Objective: find the biaxial strain in the (111) plane at which the density of GaSb (zinc blende) reaches 5.67 g/cm³ within 0.01 g/cm³. Each run is an r2SCAN+rVV10 calculation in VASP. Runs are available only at the following settings: -1.2, 0, +1.2 and +2.4 %.

At 0 %, the calculated value is 5.57 g/cm³.

Because stretching a crystal usually lowers its density, and the value obtained so far is too low, the search moves to −1.2 %. This run gives 5.67 g/cm³.

This value lies within the tolerance around the target of 5.67 g/cm³, so the search stops here.